**Adjusting share of P replaced by As to reach a target lattice parameter c for CdSnP2 (I-42d)**

PET-OMAD-S calculations in UPET are used to find the share of P replaced by As at which CdSnP2 (I-42d) has a lattice parameter c of 11.80 Å, to within 0.02 Å. Runs are limited to 0, 25, 50, 75 and 100 %.

At 100 % the calculation gives 12.03 Å. The first run used a setting at one end of the available range, and its value came out too high. Only settings on one side remain, so the next run uses 50 %. It gives 11.81 Å. This meets the target within the tolerance, and no further runs are needed.